**The share of Te replaced by S at which AlTe (rock salt) attains a prescribed lattice parameter a**

The lattice parameter a of AlTe (rock salt) is to be brought to 5.721 Å, within 0.030 Å, by choosing the share of Te replaced by S. Calculations use r2SCAN in GPAW. Only the settings 0, 25, 50, 75 and 100 % are available for calculation.

The search starts at 75 %, which gives 5.379 Å. Too low a value results. A second run at 100 % is made to find the direction and gives 5.161 Å. A straight line through the last two runs reaches the target at about 36 %. The nearest available setting is 25 %, which gives 5.703 Å. This is within the tolerance. The search is complete.